For K2GaBO4 (F-43m), the pressure giving a maximum zone-centre phonon frequency without LO shift of 1041 cm⁻¹ within 4 cm⁻¹ is sought through PET-OMAD-S calculations in UPET. The accessible settings are limited to 0, 2.5, 5 and 7.5 GPa.

Starting from 0 GPa, the result is 1012 cm⁻¹. Starting from the outermost setting produced a result that was too low. This leaves one side of the range, and 5 GPa is tried next, giving 1073 cm⁻¹. Following a straight line through the latest pair of runs points to roughly 2.4 GPa. The calculation at 2.5 GPa returns 1044 cm⁻¹. The result agrees with the target of 1041 cm⁻¹ within the tolerance, and the search is complete.